We looked among 9 crystals that contain gallium for one whose Young's modulus came to 87 GPa, within 3 GPa, calculating one candidate after another with PET-MAD-S 1.6 in UPET 0.3.1. Below are the candidates together with their formation energy, as found in earlier calculations.

```
candidate           formation energy (eV/atom)
GaInC3N6 (R3c)                          −0.107
GaInBiP (P3m1)                          −0.041
GaN (wurtzite)                          −0.677
Al3Ga2InP5N (Cm)                        −0.549
GaW4Te8 (F-43m)                         −0.085
Al2GaIn3As4P2 (Pm)                      −0.457
Al3Ga2P4N (Imm2)                        −0.611
Ga2In3SbAsP3 (Pm)                       −0.326
AlGa2InSb4 (P3m1)                       −0.217
```

Earlier results for crystals that contain gallium showed that those with a higher formation energy mostly had a lower Young's modulus, and this guided the choice.

1. The calculation for Al3Ga2P4N, the first candidate, gave 143 GPa.
2. Too high, and the search moved to a higher formation energy, choosing Ga2In3SbAsP3 (−0.326 eV/atom), which gave 79 GPa.
3. That was too low, so the next candidate had a lower formation energy: Al2GaIn3As4P2, with −0.457 eV/atom. It gave 86 GPa.

The match was close enough to 87 GPa, and the search among the crystals ended with this one.